The question was which of 13 crystals that contain magnesium has a formation energy of -0.3513 eV/atom, to within 0.0600 eV/atom. I calculated the formation energy for one candidate at a time with PBE+D3 in SIESTA.

From earlier calculations, the volume per atom of each candidate is as follows:

| candidate | volume per atom (Å³) |
|---|---|
| Mg2HgS3 (P6_3mc) | 23.61 |
| Mg8TeSeS6 (Pm) | 24.52 |
| Mg8As4Br3Cl (R-3m) | 22.64 |
| MgZn3Se4 (Cm) | 24.10 |
| MgZn2CdO4 (I4/mmm) | 10.91 |
| Mg3AsP (Pmm2) | 22.92 |
| MgZnGe2O6 (R3) | 10.22 |
| MgSnP2 (I-42d) | 25.29 |
| Mg3CdF8 (Pm-3m) | 11.31 |
| MgCd2O3 (Cm) | 15.10 |
| Mg8As4BrCl3 (R-3m) | 21.98 |
| MgZn3CdSe5 (R3m) | 24.97 |
| Mg5Te4Se (R3m) | 32.24 |

Among crystals that contain magnesium, a larger volume per atom usually goes with a higher formation energy, at least in earlier results. That steered which candidates I picked.

Mg8As4BrCl3 was calculated first and gave a formation energy of -1.0425 eV/atom. With the result too low, I turned to MgSnP2, which has a larger volume per atom (25.29 Å³), and obtained -0.3511 eV/atom. So this is the crystal in question, and the search ended after two runs.